The aim is to find the strain along [1-100] under uniaxial stress that brings the effective hole mass of TiSiC2 (P6_3mc) to 0.783 mₑ, within 0.010 mₑ. This is done by a sequence of calculations with GLLB-SC in GPAW. Prior to these calculations, the structures had been relaxed with PBE. The settings open to calculation are restricted to -4.5, -3, -1.5 and 0 %.

At 0 %, the first run yields 0.939 mₑ.

A value that is too high was obtained in the first run, which used the end point of the range of settings. The remaining settings all lie on one side of it, and -1.5 % is taken next. It gives 0.779 mₑ.

Since this falls within the tolerance, the search is complete, two runs having been made.

If the runs are interpolated, exactly 0.783 mₑ corresponds to about -1.46 %.